Screening crystals of space group Cm for a chosen value of effective hole mass

Using LDA in GPAW, we calculate the effective hole mass of 12 crystals of space group Cm one at a time until one reaches 0.328 mₑ, within 0.020 mₑ.

Earlier calculations provide the band gap for each of the candidates, which we collect in the table below.

| candidate | band gap (eV) |
|---|---|
| B2PN | 1.04 |
| GaAlSb2 | 0.31 |
| Mg6SbAs3 | 0.59 |
| Zn4TeSe3 | 0.81 |
| WMoTe2S2 | 0.89 |
| ZnCd3Se4 | 0.47 |
| B4P3N | 0.37 |
| Na2In2Se3S | 1.01 |
| Zn5CdTeSe3S2 | 0.61 |
| Al3GaSbAs3 | 0.86 |
| HfTi2Pb3O9 | 1.98 |
| B4PN3 | 0.97 |

Among crystals of space group Cm, a larger band gap has mostly gone together with a larger effective hole mass in earlier results. This trend, which we apply only within crystals of space group Cm, guides our choice. Al3GaSbAs3 is calculated first, and its effective hole mass is 0.178 mₑ. That is too low, so the next candidate should have a larger band gap: B2PN, with 1.04 eV, which gives 0.474 mₑ. A linear estimate based on the last two results gives a band gap of about 0.95 eV, and B4PN3, with 0.97 eV, is closest among the remaining candidates. Its result is 0.338 mₑ. The search is thus finished after three runs, since this crystal is the one we set out to find.